Selection by formation energy within crystals of space group C2/m that contain gallium

Which of 10 crystals of space group C2/m that contain gallium has a formation energy of -0.352 eV/atom, to within 0.040 eV/atom? To answer this, candidates are calculated one after another with PET-OMat-S, using UPET 0.3.1.

For each candidate, the mean nearest-neighbour distance has been determined in earlier calculations. These values are as follows.

```
candidate,mean nearest-neighbour distance (Å)
SrScGa8,2.65
LuScGa6N8,2.09
ZrNb2Ga9,2.71
YSc8AlGa2N12,2.19
KScGa8,2.69
GaIn5Sb6,2.98
Sc3GaIn2N6,2.24
Ga2Pt3Sb2,2.59
Al6Ga,2.85
YAl2GaN4,2.07
```

Within crystals of space group C2/m that contain gallium, earlier results suggest that the formation energy is mostly higher where the mean nearest-neighbour distance is larger. The candidates are chosen with this in mind.

The first candidate is LuScGa6N8, whose formation energy comes out as -0.470 eV/atom. Because the result is too low, a candidate with a larger mean nearest-neighbour distance followed, namely YSc8AlGa2N12 with 2.19 Å. The calculated value is -1.511 eV/atom. The result for YSc8AlGa2N12 moved away from the target, contrary to the rule of thumb, which indicates that mean nearest-neighbour distance is not the only factor. The search continues. As the value is too low, the search moved to a larger mean nearest-neighbour distance, taking GaIn5Sb6 (2.98 Å). The outcome was 0.048 eV/atom. From a linear estimate through the last two points, a mean nearest-neighbour distance of about 2.78 Å is expected to meet the target. ZrNb2Ga9, with 2.71 Å, lies closest, and it gave -0.341 eV/atom. This identifies the crystal sought, and no further candidates need to be examined.